**Screening crystals that contain selenium for a target band gap**

There are 15 crystals that contain selenium to choose from. The aim is a band gap of 3.39 eV, within 0.10 eV. Candidates are calculated one after the other with PBE0 in VASP 6.6.1. Before these calculations, the structures were relaxed with another method. That method was PBEsol. We know the mean atomic mass of each candidate in advance. The table shows these values.

```
candidate              mean atomic mass (u)
Zn3Hg3Te5Se (P31m)                   126.24
SiSe2 (P3_121)                        62.01
Zn3HgTe2SeS (P3m1)                    95.37
ZnCdTeSe (Pmm2)                       96.09
Mg4Te2SeS (Amm2)                      57.93
Cs6Y2ScAs3Se3 (P-62m)                 98.79
Sn2SeS3 (C2)                          68.76
Zn3Hg3Te4Se2 (Cm)                    122.19
Mg5Te3Se2 (I-4m2)                     66.23
Li2AlGaTe2Se2 (P1)                    65.47
Zn2TeSe (Pmn2_1)                      84.33
Zn3Cd2HgTe3Se3 (P31m)                103.44
Cd2HgSeS2 (P3m1)                      94.75
ZrHfSi2Se8 (I-4m2)                    79.80
Cs2ScAsSe (P-6m2)                     92.93
```

Earlier results for crystals that contain selenium help here. In them, mean atomic mass and band gap mostly move in opposite directions. The choice of candidate follows from this.

Li2AlGaTe2Se2 is the first candidate. It gives a band gap of 3.66 eV. The result is too high. The search moves to a higher mean atomic mass. The next candidate is Mg5Te3Se2, at 66.23 u. It yields 3.57 eV. This is above the target. A higher mean atomic mass should help. Sn2SeS3 has a mean atomic mass of 68.76 u, and its result is 3.31 eV. This crystal meets the target within the tolerance. No further candidates are needed.